Search over the pressure for a target lattice parameter c of AlB5P3N3 (Amm2)

The aim is a lattice parameter c of 16.099 Å for AlB5P3N3 (Amm2), within 0.004 Å. The pressure required is searched for with PBE+D3(BJ) in VASP. Calculations are available for 0, 1.5, 3 and 6 GPa only.

The first calculation, at 0 GPa, results in 16.123 Å.

So far the value is too high. 1.5 GPa is tried next, since pressure usually shortens the lattice parameters. It gives 16.102 Å.

The target is thus met within the tolerance after two runs.